The aim was to find the share of Ni replaced by Co at which the formation energy of LaNi5 (P6/mmm) reached −0.222 eV/atom, within 0.010 eV/atom. This was determined by calculations with MACE-MPA-0 in MACE. The available settings were limited to 0, 20, 60, 80 and 100 %, and no runs were made at other values.

A first calculation at 0 % yielded −0.279 eV/atom.
At the outermost setting, the first run had returned a value below the target. The search continued on the one remaining side with 60 %, which gave −0.098 eV/atom.
From the last two runs, a linear estimate placed the target at roughly 19 %. The nearest setting available was 20 %, which gave −0.217 eV/atom.
The target of −0.222 eV/atom was thereby met within the tolerance, and the search ended after three runs.